# Finding the share of In replaced by Ga that gives ScInN2 (C2) a chosen lattice parameter b

At which share of In replaced by Ga does the lattice parameter b of ScInN2 (C2) equal 9.215 Å, within 0.020 Å? Calculations with PET-OMat-S+D3(BJ) in UPET settle it. Only 0, 33.3, 66.7 and 100 % can be used. Other settings are not available for runs.

At 0 %, the first calculation gives 9.670 Å. No setting lies past the one used first. That first value was too high. The search can therefore move in one direction only. It moves to 66.7 %, which gives 9.350 Å. A straight line through the last two runs reaches the target at about 95 %. The nearest available setting is 100 %. It gives 9.203 Å. This is within the tolerance. The search ends.